The task is set for BaSrSeO (P4/mmm). At which pressure does its lattice parameter a come to 4.09 Å, within 0.01 Å? Calculations with vdW-DF-C09 in SIESTA are used to answer this. Runs are possible only at 0, 2, 4 and 6 GPa.

The first run is made at 0 GPa. It gives 4.14 Å. 2 GPa is chosen next. The reason is that the current value is too high and pressure usually shortens the lattice parameters. The run at 2 GPa gives 4.10 Å. The tolerance is met, so no further runs are needed.